Search over pressure for a target lattice parameter c in V2MoS6 (P4_2/mnm)

Goal: find the pressure at which V2MoS6 (P4_2/mnm) has a lattice parameter c of 9.0973 Å within 0.0200 Å, using PET-OMAD-S calculations in UPET. Sampling is restricted to 0, 5, 10 and 15 GPa, with nothing in between.

The search begins at 0 GPa, with a result of 9.4137 Å. So far the result is too high. Because pressure usually shortens the lattice parameters, the search turns to 10 GPa. The run there gives 9.0905 Å. This falls within the tolerance, so the search for 9.0973 Å ends with two runs.